**A target density among crystals that contain indium**

The task is to pick, from 11 crystals that contain indium, one with a density of 5.01 g/cm³, allowing 0.20 g/cm³ either way. The density of each candidate is calculated with PBEsol in VASP 6.6.1, one at a time. The table below gives the known mean atomic mass of each candidate.

```
candidate,structure,mean atomic mass (u)
Ga2In6As7N,Pm,85.4
AlIn4Sb2P3,R3m,82.3
InCuAg,Imm2,95.4
YTaNbInO8,P2,50.5
Al4In2AsP5,P3m1,47.3
MgInAg2,Heusler,88.7
Ga6In2BiAs6P,Imm2,83.6
Sc3AlInN5,Cm,34.7
BaIn2AgRh,I4mm,115.5
In5P3N2,Imm2,69.5
CsInCl4,R-3m,64.9
```

For crystals that contain indium, earlier results show that the mean atomic mass and the density mostly rise together, so that a higher mean atomic mass goes with a higher density. We used this trend to pick the next candidate. First we calculate CsInCl4, which gives 3.65 g/cm³. We need to bring the value up, so the next crystal should have a higher mean atomic mass. We pick AlIn4Sb2P3 (82.3 u) and get 4.92 g/cm³. This is the crystal we were looking for, so the search ends here after two runs.